# Finding the pressure that gives Ta2O5 (Pmmm) a chosen density

For Ta2O5 (Pmmm), we look for the pressure at which the density equals 8.18 g/cm³ within 0.02 g/cm³. Each run uses PBEsol in the unnamed plane-wave code. We can run the calculation only at -2, -1, 0, 0.3, 0.7, 1.5, 3, 5 and 7.5 GPa.

At 5 GPa, the starting point, the calculation yields 8.24 g/cm³.

So far the value is too high. Given that pressure raises the density, the search turns to 1.5 GPa, where the calculation yields 8.11 g/cm³.

A straight line through the last two runs reaches the target at about 3.38 GPa. The nearest available setting is 3 GPa, and it gives 8.17 g/cm³.

This meets the target 8.18 g/cm³ within the tolerance and ends the search after three runs.

The table below collects the runs just described and keeps the order in which they were carried out.

```
pressure (GPa)  density (g/cm³)
5                          8.24
1.5                        8.11
3                          8.17
```